### Finding the pressure that gives Ni2Ir2SiGe3 (Pm) a wanted mean nearest-neighbour distance

At which pressure does the mean nearest-neighbour distance of Ni2Ir2SiGe3 (Pm) reach 2.3586 Å, within 0.0020 Å? We answer this with PBEsol calculations in VASP. Keep in mind that runs can be done at 0, 4, 8, 12 and 16 GPa and nowhere in between.

At 0 GPa, the first result is 2.3695 Å. Because pressure usually brings the atoms closer together, a value that is too high points to 8 GPa. That run gives 2.3471 Å. From the last two runs, a linear estimate puts the target at about 3.9 GPa. At 4 GPa, the nearest available setting, the result is 2.3574 Å. That is close enough to the target of 2.3586 Å, and we are done after three runs.